My question here is simple: what pressure brings the lattice parameter c of TaNbO5 (I4mm) to 9.490 Å, give or take 0.020 Å? To find out, I ran PET-OMAD-S calculations in UPET. The settings available to me were limited to 0, 2, 4, 6 and 8 GPa.

My first run, at 0 GPa, gives 9.592 Å.

So far the value was too high. It is well established that pressure usually shortens the lattice parameters, so the next setting to try was 2 GPa, and it gave 9.500 Å. Since this is within the tolerance, there was no need for another run.